### Adjusting pressure to bring Cu3Au (Cu3Au type) to a target shear modulus

For Cu3Au (Cu3Au type) I look for the pressure that brings the shear modulus to 72.39 GPa, give or take 0.80 GPa, using PBEsol in Quantum ESPRESSO. The settings available to me are 0, 4, 8 and 12 GPa, and no others.

First run at 4 GPa: 62.24 GPa. The value is below the target, but one point is not enough to know which way to go. At 8 GPa I get 67.52 GPa. A straight line through the last two runs reaches the target at about 11.7 GPa. The nearest available setting is 12 GPa, which gives 72.79 GPa. That is inside the tolerance, and I need no further runs.